## Searching crystals of space group Pmmm that contain silicon for a given density of states near the Fermi level

I wanted one of 12 crystals of space group Pmmm that contain silicon with a density of states near the Fermi level of 0.54 states/eV per atom, within 0.01 states/eV per atom. The candidates were calculated one by one with PBE in FLEUR. For the geometries, I used structures that had already been relaxed with PBEsol, a different method.

For each candidate, the mean atomic mass is already available:

| candidate | mean atomic mass (u) |
|---|---|
| Zr2HfNbSi4 | 71 |
| TiVSi2 | 39 |
| Zr2HfTaSi4 | 82 |
| HfTiSi2 | 71 |
| Hf2TiNbSi4 | 76 |
| Ti3NbSi2Ge2 | 55 |
| ZrTi2MoSi4 | 49 |
| Zn3Pt3Si2 | 105 |
| Ti2SiGe | 49 |
| HfTi3Si4 | 54 |
| ZrTi2NbSi4 | 49 |
| HfTiSiGe | 82 |

What helps here is that, in earlier results for crystals of space group Pmmm that contain silicon, a higher mean atomic mass has mostly come with a lower density of states near the Fermi level. So the mean atomic mass can guide which one to check.

1. I started with Zn3Pt3Si2, which gives 0.30 states/eV per atom.
2. That's too low, so next is a crystal with a lower mean atomic mass: HfTi3Si4, at 54 u. It gives 0.54 states/eV per atom.

This crystal fits 0.54 states/eV per atom, which means the search is over after two runs.